Sr2RhO4 (I4/mmm): the volume per atom as a function of the pressure

The aim is to find the pressure at which Sr2RhO4 (I4/mmm) has a volume per atom of 13.8 Å³, to within 0.1 Å³. Each run uses PBE in VASP 6.6.1. Calculations are available only at 0, 3, 6 and 9 GPa.

A first calculation at 0 GPa yields 14.0 Å³. The current result is too high, and pressure lowers the volume per atom. This points to 3 GPa as the next setting. The run there gives 13.7 Å³. This meets the tolerance. The search is complete. Exactly 13.8 Å³ would correspond, by interpolation, to about 2.00 GPa.